A minimum direct gap of 2.243 eV, within 0.100 eV, is to be found among 10 crystals of two elements. Calculations with SCAN+rVV10 in VASP are carried out for one candidate at a time. For each candidate, the volume per atom has already been calculated. The values are given below.

```
candidate  structure  volume per atom (Å³)
AlN        rock salt                  8.15
NiO2       CdI2 type                  9.72
TiO2          rutile                 10.36
PtO2       CdI2 type                 11.31
CdTe        wurtzite                 34.41
YN          P6_3/mmc                 17.02
ZrO2        P4_2/mnm                 12.78
PdO2       CdI2 type                 11.10
Bi2Te3          R-3m                 34.24
SnS2       CdI2 type                 23.06
```

Among crystals of two elements, earlier results indicate that the minimum direct gap is mostly smaller where the volume per atom is larger. The candidates are selected with this in mind.

The first candidate is PdO2, for which a minimum direct gap of 1.755 eV is obtained.

The value is too low. The next candidate is therefore AlN, whose volume per atom is smaller, at 8.15 Å³, and for which 6.633 eV is obtained.

From a straight line through the two most recent results, a volume per atom of about 10.80 Å³ is expected to meet the target. The next candidate is TiO2, whose volume per atom of 10.36 Å³ comes closest, and the result is 2.218 eV.

This crystal is therefore the one that was sought, and the search ends.